**Which of the crystals that contain germanium has the wanted elastic constant C33**

We look for a crystal among 11 crystals that contain germanium with an elastic constant C33 of 158.02 GPa. A deviation of up to 10.00 GPa is accepted. Each candidate is calculated separately with the unnamed code at the PBE level.

Earlier calculations cover the volume per atom of each candidate. The values are collected in this table.

```
candidate,structure,volume per atom (Å³)
Ge3Sn3N8,R3,13.51
La2Ge,P6_3/mmc,28.51
FeNi4Ir2Ge,P4/mmm,12.41
Zn4SiGeO8,I-4,12.16
GeSnO4,I4_1/a,10.83
Ge3Sn3N8,R-3m,11.95
LuNbSiGeO8,I-4m2,11.58
Ge3P4,P6_3/m,24.19
GePb2,I-4m2,36.85
Hf3Ge3N8,R3,13.68
MgTiGeSnO6,R3,12.14
```

Among crystals that contain germanium, a larger volume per atom mostly goes with a lower elastic constant C33. This comes from earlier results. It helps us pick the next candidate. First up is MgTiGeSnO6, with an elastic constant C33 of 132.82 GPa. Since the value is too low, we look for a smaller volume per atom. GeSnO4 has 10.83 Å³. It gives 158.79 GPa. This crystal meets the target of 158.02 GPa within the tolerance. We stop here, after two runs.